Search among crystals that contain indium for a target minimum direct gap

A minimum direct gap of 1.4 eV, within 0.1 eV, is the target of this search among 13 crystals that contain indium. For each candidate, the minimum direct gap is obtained from a separate LDA calculation in CP2K. Prior to these calculations, all structures were relaxed with PBEsol.

For all candidates, the mean atomic mass is available in advance, as listed below.

| candidate | structure | mean atomic mass (u) |
|---|---|---|
| ScInN2 | R3m | 46.9 |
| NaInTe2 | I4/mcm | 98.3 |
| ScAl2InO6 | P2_1/c | 31.0 |
| Al3InAs4 | Pm | 61.9 |
| In2CdS4 | spinel | 67.2 |
| Al3In2N5 | R3m | 38.1 |
| ScAlIn2N4 | P3m1 | 44.7 |
| ScAlGaInN4 | Imma | 39.1 |
| Sc5GaInN7 | Cm | 36.2 |
| AlInO3 | R32 | 38.0 |
| ScAl3In2N6 | P31m | 36.6 |
| YSc4InN6 | C2/m | 39.0 |
| In2Ag2GeS6 | Cc | 64.6 |

Earlier results for crystals that contain indium show that those with a higher mean atomic mass mostly have a smaller minimum direct gap. This is used to guide the choice of candidates. As the first candidate, ScAl2InO6 is calculated, and its minimum direct gap comes out as 2.5 eV. The last result exceeds the target. A candidate with a higher mean atomic mass is therefore calculated: Al3InAs4 (61.9 u), which yields 1.1 eV. The last result falls short of the target. A candidate with a lower mean atomic mass is therefore calculated: ScInN2 (46.9 u), which yields 1.4 eV. This is within the tolerance around the target of 1.4 eV, so this crystal is the one sought. The search is ended after three runs.